A density of 4.893 g/cm³, within 0.040 g/cm³, was sought for Ga6In2As5N3 (Pm) by varying the share of Ga replaced by Al. All runs were performed with PBEsol in the unnamed code. Runs are restricted to the settings 0, 33.3, 66.7, 83.3 and 100 %.

The search was begun at 33.3 %, where 5.434 g/cm³ was obtained. The result exceeds the target. Since one run cannot indicate the direction, a further run was made at 66.7 %, which yielded 5.007 g/cm³.

A linear estimate from the last two runs places the target near 76 %. The run was made at 83.3 %, the closest setting available, and gave 4.812 g/cm³. Between 66.7 % and 83.3 %, two neighbouring settings, the target of 4.893 g/cm³ is passed, but neither result lies within the tolerance. The nearer one belongs to 83.3 % and amounts to 4.812 g/cm³. On a straight line between the two, the target would be reached at about 76 %.

A complete list of the runs, arranged in order of execution, is given in the following table.

| share replaced (%) | density (g/cm³) |
|---|---|
| 33.3 | 5.434 |
| 66.7 | 5.007 |
| 83.3 | 4.812 |